**Searching over the pressure for a chosen lattice parameter a of PbTe (rock salt)**

Here the goal is a lattice parameter a of 6.4226 Å for PbTe (rock salt), within 0.0040 Å, and the setting to vary is pressure. All runs use PBEsol in VASP. As for the grid, it covers 0, 0.5, 1, 1.5 and 2 GPa and nothing in between, since no other settings could be run.

I began at 0 GPa and got 6.4441 Å. The value so far is too high. Since pressure usually shortens the lattice parameters, the next setting to try is 0.5 GPa, which gave 6.4204 Å. At 0.5 GPa, with 6.4204 Å, the target of 6.4226 Å is met. In total it took two runs.